**Search over pressure for a prescribed density of SrTiN2 (P4/nmm)**

The aim here is to find the pressure for which SrTiN2 (P4/nmm) has a density of 5.118 g/cm³, to within 0.030 g/cm³. Calculations were carried out with Quantum ESPRESSO at the PBEsol level. Runs are available at 0, 5, 10, 15 and 20 GPa and at no other settings.

A calculation at 20 GPa gives a value of 5.386 g/cm³.

The value obtained so far is too high. Since pressure raises the density, the next run was made at 10 GPa, which gives 5.109 g/cm³.

With the target of 5.118 g/cm³ now matched within the tolerance, the search ends after two runs.

An interpolation of the results places the exact target of 5.118 g/cm³ at about 10.32 GPa.